The target is a lattice parameter a of 4.520 Å for ZnO (zinc blende), with a tolerance of 0.003 Å. The setting varied is pressure, and each point is calculated with rigid-ion Morse in LAMMPS. The accessible settings are limited to 0, 1.5, 3 and 6 GPa.

The first run, at 0 GPa, gives 4.535 Å.

Because pressure usually shortens the lattice parameters, a value that is too high points to 1.5 GPa as the next setting. That run gives 4.520 Å. That matches the target of 4.520 Å within the tolerance, and the search stops here.